# Target maximum zone-centre phonon frequency without LO shift in crystals of space group P3m1

The task is to identify which of 12 crystals of space group P3m1 has a maximum zone-centre phonon frequency without LO shift within 30 cm⁻¹ of 901 cm⁻¹, calculating the maximum zone-centre phonon frequency without LO shift with PET-OMAD-S in UPET for one candidate at a time. The mean atomic mass of each candidate is known in advance:

```
candidate,mean atomic mass (u)
Sc3Ta2,99.4
AlInBi2,139.9
GaCuS2,49.3
BaSrHgBi2,168.7
Al5BPN5,20.6
ZrSi3Ge4,58.2
LaYO3,55.2
HgPb2TeS2,134.5
ZrNb3Al2C2,56.0
SiGe7,67.1
CdGeN2,53.3
Si7Sn,39.4
```

Earlier results show a trend for crystals of space group P3m1. Those whose mean atomic mass is higher mostly have a lower maximum zone-centre phonon frequency without LO shift, and this guides the selection.

First, CdGeN2 is calculated. Its maximum zone-centre phonon frequency without LO shift is 839 cm⁻¹.

To bring the value up, GaCuS2 is chosen for its lower mean atomic mass of 49.3 u. It yields 381 cm⁻¹.

The result for GaCuS2 departs from the expected trend, which shows that the mean atomic mass is only a rough guide. The search proceeds. Since the value is below the target, the next candidate has a lower mean atomic mass: Al5BPN5 at 20.6 u, giving 893 cm⁻¹.

This value matches the target of 901 cm⁻¹ within the tolerance, so the search ends with this crystal.